The question addressed here is what biaxial strain in the (001) plane gives ZnCdSe2 (P-4m2) a mean nearest-neighbour distance of 2.5649 Å, allowing a deviation of 0.0010 Å. It is answered by calculations with MACE-MPA-0 in MACE. The setting may take the values 0, +1, +2 and +3 % and no others.

Starting at 0 %, the calculation returns 2.5526 Å.

The result up to this point is too low. Given that stretching a crystal usually moves its atoms apart, the setting +2 % is taken next, and it gives 2.5655 Å.

The tolerance is satisfied with this run, which concludes the search after two runs.

Between the runs, interpolation gives about +1.91 % as the setting for precisely 2.5649 Å.